Among 8 films with (11-20) faces that contain phosphorus, we look for one with an electron affinity of 3.62 eV within 0.05 eV. The electron affinity is calculated for one candidate at a time with HSE03 in VASP 6.6.1. All crystal structures had previously been relaxed using PBEsol. The table below gives the band gap of each candidate. All values come from earlier calculations.

| candidate | crystal structure | film | band gap (eV) |
|---|---|---|---|
| Al4InP5(11-20) | R3m | 7.8 Å | 1.9 |
| In3SbAsP(11-20) | P3m1 | 8.7 Å | 1.4 |
| In3AsP2(11-20) | P3m1 | 10.5 Å | 1.4 |
| BeSiP2(11-20) | – | 11 Å, P at the surface | 0.6 |
| Al2GaP2N(11-20) | P3m1 | 3.6 Å | 2.4 |
| Al4GaP5(11-20) | R3m | 3.9 Å | 2.7 |
| GaIn2AsP2(11-20) | P3m1 | 8.2 Å | 1.7 |
| Al2AsP(11-20) | R3m | 5.9 Å | 0.7 |

The choice of candidates is guided by earlier results for films with (11-20) faces that contain phosphorus. In these, the electron affinity is mostly smaller when the band gap is larger. Starting with Al2AsP(11-20), the result is 5.04 eV. Too high a result calls for a larger band gap. The candidate Al4GaP5(11-20), at 2.7 eV, gives 3.62 eV. The crystal therefore meets the target. No further candidates were examined.